For 12 crystals that contain phosphorus, the question is which one reaches a maximum zone-centre phonon frequency without LO shift of 526.92 cm⁻¹ within 9.00 cm⁻¹. One candidate after another is calculated with PET-OMat-S+D3(BJ), using UPET 0.3.1. Earlier calculations give the bulk modulus of each candidate, as listed below.

| candidate | structure | bulk modulus (GPa) |
|---|---|---|
| CaMg2BiP | P3m1 | 48.79 |
| Al3SbAsP | Cm | 69.85 |
| Al2InSbP2 | Imm2 | 66.78 |
| Al4GaP5 | R3m | 86.70 |
| Al6SbAs3P2 | Cm | 73.54 |
| GaIn5P6 | Pm | 66.59 |
| TaPBr8 | P2/m | 16.15 |
| AlB2AsP2 | Imm2 | 118.11 |
| Al2GaSbP2 | I-4m2 | 70.93 |
| Ti2GaNi2P | R3m | 156.05 |
| CuSi2P3 | Imm2 | 102.00 |
| GaIn5P6 | P3m1 | 67.31 |

For crystals that contain phosphorus, earlier results indicate that the maximum zone-centre phonon frequency without LO shift is mostly higher where the bulk modulus is higher. This trend guides the choice. As a starting point, Al4GaP5 is calculated, giving a maximum zone-centre phonon frequency without LO shift of 480.72 cm⁻¹. Because the last result is too low, CuSi2P3 is chosen next for its higher bulk modulus, 102.00 GPa. It yields 531.89 cm⁻¹. With this value inside the tolerance, the search is complete after two runs.